## Finding the biaxial strain in the (0001) plane that gives Ta2Nb2VN5 (P-6m2) a chosen in-plane stress

In this part I wanted to find out at which biaxial strain in the (0001) plane the in-plane stress of Ta2Nb2VN5 (P-6m2) reaches -13.73 GPa, within 2.00 GPa. To answer this I ran calculations with PBEsol in VASP. My calculations are limited to the settings -3, -1.5, +1.5 and +3 %.

The first calculation was at +1.5 %, and the result was 11.06 GPa. The value so far was too high. Since more stretching needs more tensile stress, I moved to -3 %, which gave -26.46 GPa.

Using the last two runs for a linear estimate, I expected the target at roughly -1.5 %. At -1.5 %, the closest setting I had, the result was -12.48 GPa. I reached the target at -1.5 % with a value of -12.48 GPa, after three runs.